There are 11 crystals that contain hafnium to choose from. We look for one with an effective electron mass of 0.37 mₑ, within 0.02 mₑ. The effective electron mass is calculated with PBEsol in VASP, one candidate at a time. Earlier calculations give the band gap of every candidate. These values are listed below.

```
candidate,band gap (eV)
BaSrHfTiO6 (Pmm2),2.46
Hf2GeSnO8 (Pmmn),2.09
HfSi5N8 (I-4),3.34
ZrHf2GeO8 (P2/m),2.58
HfSnO3 (cubic perovskite),1.70
Sr3HfPb2O9 (Cmmm),0.69
Ba2HfGeO6 (P4/mmm),1.72
ZrHf2Sn3N8 (P1),1.09
La4Hf3TiO14 (R-3m),3.29
SrHfS3 (cubic perovskite),0.49
SrCaZrHfO6 (F-43m),3.45
```

Among crystals that contain hafnium, a larger band gap mostly goes with a larger effective electron mass. This is known from earlier results. It guides the choice of candidates. First comes HfSi5N8. The calculated effective electron mass is 0.82 mₑ. The result is above the target. The next candidate should have a smaller band gap. We take ZrHf2GeO8, whose band gap is 2.58 eV. It gives 0.55 mₑ. The last two results give a linear estimate. The target should lie at a band gap of about 2.07 eV. Among those left, Hf2GeSnO8 is closest at 2.09 eV. It yields 0.38 mₑ. This crystal meets the tolerance. The search ends after three runs.